This entry tracks the search for the biaxial strain in the (001) plane that brings the strain normal to the plane of WMoSb2P2 (Cm) to 1.108 %, within 0.200 %, using MACE-MPA-0 calculations in MACE. Runs exist for -2.4, -1.2, +1.2 and +2.4 % and for no other settings.

We start at +2.4 %, which gives -2.276 %. So far the result is too low. We know that a crystal that is stretched in a plane usually gets thinner across it, so the search moves to -1.2 %. That run gives 1.178 %. That is within the tolerance, so the search stops here. Between the runs, an interpolated estimate for exactly 1.108 % is about -1.13 %.